Matching a wanted maximum zone-centre phonon frequency without LO shift for SiHCl2 (P2_1/c) by adjusting the pressure

Find the pressure for which the maximum zone-centre phonon frequency without LO shift of SiHCl2 (P2_1/c) is 2288 cm⁻¹, to within 5 cm⁻¹. The maximum zone-centre phonon frequency without LO shift comes from rVV10 calculations in the unnamed plane-wave code. The available settings are 0, 2, 4 and 6 GPa. There are no runs at any other setting.

Starting point: 0 GPa, which gives 2212 cm⁻¹. We started at one end of the settings and landed too low. So the search continues on the only side left, with 2 GPa, giving 2253 cm⁻¹.

On a straight line through the last two results, the target sits at about 3.7 GPa. At 4 GPa, the nearest setting, we get 2285 cm⁻¹. 2285 cm⁻¹ at 4 GPa: on target. In total, three runs.